This search looks for the biaxial strain in the (100) plane at which the in-plane stress of W2Mo2Se7S (Cm) equals 3.4 GPa, to within 0.4 GPa. All runs are done with PBE+D3(BJ) in the unnamed plane-wave code. The available settings are -1.5, -0.75, +0.75 and +1.5 %, and no others can be run.

Starting at −0.75 %, the calculation gives −1.8 GPa.

The current result is too low, and more stretching needs more tensile stress. The search therefore continues with +1.5 %, which gives 3.3 GPa.

This is within the tolerance, and the search ends after two runs.